Using r2SCAN in GPAW 26.7.0, I searched for the pressure at which the calculated volume per atom of Mg2Si (antifluorite) equals 20.263 Å³ to within 0.070 Å³. Calculations can be carried out only at the following settings: 0, 1.5, 3 and 4.5 GPa.

I started the search at 0 GPa, which gave 21.220 Å³. Given that pressure lowers the volume per atom, and that the value so far was too high, the appropriate next setting was 1.5 GPa. At this setting I found 20.707 Å³. A straight line through the last two runs reaches the target at about 2.8 GPa. The nearest available setting is 3 GPa, which gave 20.251 Å³. This lies within the tolerance around the target of 20.263 Å³, so I ended the search after three runs.